The question addressed is which of 14 crystals of three elements has an effective electron mass of 0.375 mₑ, within 0.030 mₑ. The effective electron mass is calculated one candidate at a time with PBE+D3(BJ) in VASP 6.6.1.

For each candidate, the minimum direct gap has been determined in earlier calculations. These values are collected in the table below.

```
candidate  structure  minimum direct gap (eV)
AlB7P8         P-6m2                      0.7
Sn2I3Br         P3m1                      1.7
Al8Se7S         P3m1                      2.1
B4AsN3         P-6m2                      0.4
AgSbBr4         P3m1                      1.1
CdSnO2        P2_1/m                      1.0
GaInSe2       Pmn2_1                      0.5
CdHgBr4        P-4m2                      1.7
BaPbF4        P4/nmm                      4.1
Zn2AsI           R3m                      0.4
GeSnF8          C2/m                      3.5
MgZnO2         P-4m2                      2.0
W4TeSe7         P3m1                      1.2
AlB4N5          Fmm2                      3.0
```

In choosing candidates, use is made of earlier results for crystals of three elements, in which a larger effective electron mass was mostly found where the minimum direct gap was larger.

A first calculation was made for Al8Se7S, giving 0.669 mₑ.

Since the result was too high, W4TeSe7 was chosen next for its smaller minimum direct gap of 1.2 eV. A value of 0.481 mₑ was obtained.

From a straight line through the last two points, the target is expected at a minimum direct gap of about 0.7 eV. The run was made for AlB7P8, whose minimum direct gap of 0.7 eV is closest, giving 0.390 mₑ.

This is the crystal that was looked for, and no further candidates are examined. In total, three runs were required.